At which biaxial strain in its plane does the film height of Ge2Sn2P2IBr (single layer) come to 9.005 Å, within 0.010 Å? This is answered by PBEsol calculations carried out in VASP. Only -1.5, -0.75, 0, +0.75 and +1.5 % are supported as settings for new runs.

A first run is made at 0 %, giving 9.133 Å. Since the result is too high and one run does not show the direction, +0.75 % is tried next. The result is 9.069 Å. From a straight line through the last two results, the target is expected at about +1.50 %. The run at +1.5 %, the nearest possible, gives 9.009 Å. This is within the tolerance, and the search ends.